Using PBE in VASP 6.6.1, we look for the biaxial strain in the (0001) plane that gives Sc3InO6 (R3) a volume per atom of 12.562 Å³, within 0.030 Å³. For this question the available settings are -2, -1, 0, +1 and +2 %, and the answer must be drawn from among them.

We begin at 0 % and obtain 12.293 Å³. The value so far is too low. Since stretching a crystal usually gives it more volume, the next setting lies on the side that corrects this, and it is +1 %. It gives 12.427 Å³. A linear estimate from the last two runs places the target near +2.0 %. We take the nearest available setting, +2 %, and obtain 12.564 Å³. The result meets the target of 12.562 Å³ within the tolerance, which ends the search after three runs.